# Density of GdN (rock salt) as a function of pressure

Which pressure gives GdN (rock salt) a density of 9.973 g/cm³ within 0.030 g/cm³? Calculations with PBEsol in VASP 6.6.1 answer this. Calculations are available only at 0, 4, 8 and 12 GPa.

At 0 GPa, the first calculation yields 9.525 g/cm³. The value so far is too low. Since pressure raises the density, the next run uses 8 GPa, which gives 9.969 g/cm³. With the result this close to 9.973 g/cm³, within the tolerance, no further runs are needed. The search took two runs.